This search goes through 11 films that contain gallium to find one whose surface energy is 0.611 J/m², within 0.030 J/m². Candidates are run one at a time with PBEsol in the unnamed plane-wave code. Earlier calculations have already provided the mean nearest-neighbour distance of these candidates. They are listed here.

| candidate | crystal structure | film | mean nearest-neighbour distance (Å) |
|---|---|---|---|
| Al2GaBSb2As2(010) | Cm | 6.0 Å | 2.317 |
| AlGa4InAs2P4(010) | Cm | 11.9 Å | 2.376 |
| EuAl2GaAs(11-20) | P3m1 | 6.3 Å | 2.639 |
| GaIn3P4(010) | Cm | 8.2 Å | 2.434 |
| AlGaIn4As6(010) | Cm | 18.9 Å | 2.516 |
| AlGa2InSb4(11-20) | R3m | 8.8 Å | 2.665 |
| GaNiPdAs(100) | Pmn2_1 | 3.5 Å | 2.291 |
| GaCdSbSe(11-20) | R3m | 19.4 Å | 2.541 |
| GaAs(11-20) | wurtzite | 12.0 Å | 2.428 |
| MgGaInO4(11-20) | R3m | 8.4 Å | 1.956 |
| Ga5Sb3As2(100) | Imm2 | 4.2 Å | 2.488 |

The search is guided by a trend seen in earlier results for films that contain gallium. Those with a larger mean nearest-neighbour distance mostly have a lower surface energy. For the first candidate, Al2GaBSb2As2(010), the calculation gives 0.699 J/m². The result is above the target. We move to a crystal with a larger mean nearest-neighbour distance, AlGa4InAs2P4(010) at 2.376 Å, and obtain 0.830 J/m². The result for AlGa4InAs2P4(010) moved away from the target, against the rule of thumb, so the mean nearest-neighbour distance is not all that counts. The search goes on. Since the value is too high, we pick GaCdSbSe(11-20), whose mean nearest-neighbour distance is larger at 2.541 Å. The calculation gives 0.422 J/m². The linear estimate from the last two results is a mean nearest-neighbour distance of about 2.465 Å. We take Ga5Sb3As2(100), the nearest candidate left with 2.488 Å, and obtain 0.489 J/m². A straight line through the last two results puts the target at a mean nearest-neighbour distance of about 2.391 Å. Of the candidates left, GaAs(11-20) comes nearest (2.428 Å), and it gives 0.612 J/m². This is the crystal the search was looking for.